Finding the biaxial strain in the (001) plane that sets the density of SnSe (rock salt)

Question: at which biaxial strain in the (001) plane does the density of SnSe (rock salt) reach 6.064 g/cm³, within 0.020 g/cm³? We answer this with PBEsol calculations in ABINIT. The list of possible settings is fixed: -2, -1, 0, +1 and +2 %. Runs at other settings are not possible.

We start at 0 %. The result is 6.249 g/cm³.

The search stands at a value that is too high. It is known that stretching a crystal usually lowers its density. Following that, the next setting is +1 %. It gives 6.134 g/cm³.

A straight line through the last two runs reaches the target at about +1.6 %. The nearest available setting is +2 %, which gives 6.023 g/cm³.

The target of 6.064 g/cm³ lies between the results for +1 % and +2 %. These two settings are neighbours. Neither result falls within the tolerance. The nearest is +2 %, at 6.023 g/cm³. A linear estimate puts the matching setting at about +1.6 %.